Aim of this experiment: find the biaxial strain in the (0001) plane that brings the density of WSiC2 (P6_3mc) to 8.426 g/cm³ (tolerance 0.020 g/cm³). Method: PBE, as implemented in GPAW. For this question, only the settings -3, -2, -1 and 0 % are open to us in the runs.

Run 1 is made at 0 %. Result: 8.308 g/cm³. Known from physics: stretching a crystal usually lowers its density. With the current value too low, the search moves to −2 % and obtains 8.564 g/cm³. From a linear estimate through the two most recent runs, the target should lie at about −0.9 %. The next run is at −1 %, the nearest available setting, and gives 8.434 g/cm³. With this, the target of 8.426 g/cm³ is met within the tolerance, and the search stops.